The question is which of 10 crystals that contain gallium has a band gap of 1.389 eV, within 0.060 eV. The band gap is calculated with PBE in FLEUR, one candidate at a time. The underlying structures are those obtained from an earlier relaxation with LDA.

The table below gives the known mean atomic mass of every candidate.

```
candidate           mean atomic mass (u)
LaGa3Cu (I-4m2)                    82.33
TiNbGa2 (Pmmm)                     70.05
Ga2InSb2As (I-4m2)                 95.45
GaIn3SbP3 (R3m)                    78.61
ScAl4GaN6 (P3m1)                   25.55
Sc3GaN4 (Cmmm)                     32.58
GaIn2P3 (Imm2)                     65.38
Ga4AsP3 (P-4m2)                    55.84
GaSi (I-4m2)                       48.90
Ga4AsP3 (Amm2)                     55.84
```

For crystals that contain gallium, earlier calculations indicate that the band gap is mostly smaller where the mean atomic mass is higher. The search made use of this.

The initial candidate, Ga2InSb2As, has a calculated band gap of 0.000 eV. The result lies below the target, and the search moves to a lower mean atomic mass. For GaIn2P3 (65.38 u) the calculation yields 1.037 eV. Since the value falls short of the target, the next candidate is Ga4AsP3 (P-4m2), whose mean atomic mass is lower at 55.84 u. Its result is 1.385 eV. Its result meets the target of 1.389 eV within the tolerance, which identifies it as the crystal sought.